The question is which volume per atom brings the pressure of Sn (diamond) to 2.6 GPa, within 0.2 GPa. Calculations with r2SCAN+D3(BJ) in VASP answer it. The available settings are 31.775, 33.127, 33.803 and 34.479 Å³. No others can be run.

At 33.803 Å³, the first result is 1.5 GPa. So far the result is too low. Since a smaller volume means a higher pressure, the next setting is 31.775 Å³. It gave 5.2 GPa. A straight line through the last two runs reaches the target near 33.20 Å³. The nearest available setting is 33.127 Å³. It gives 2.6 GPa. At 33.127 Å³, the result is 2.6 GPa. This meets the target of 2.6 GPa. The search took three runs.